Finding the pressure at which MgGe2SnO4 (P4mm) reaches a given minimum direct gap

In this exercise, the pressure is varied until the minimum direct gap of MgGe2SnO4 (P4mm) equals 2.66 eV within 0.01 eV. The values are calculated with HSE06@PBE using GPAW. All structures entered the calculations in the form obtained from an earlier relaxation with rVV10. The search is restricted to the settings at which runs can be performed, namely 0, 1.5, 3 and 6 GPa.

Starting at 0 GPa, we obtain 2.61 eV. The first run was placed at one end of the range of settings, and its result came out too low. Only settings on one side are left to try, so the search moves to 3 GPa, which gives 2.75 eV. From a linear estimate based on the last two runs, the target should be reached at about 1.1 GPa. The run at 1.5 GPa, the nearest possible setting, gives 2.67 eV. The result is within the tolerance, so the target of 2.66 eV is met and no further runs are needed.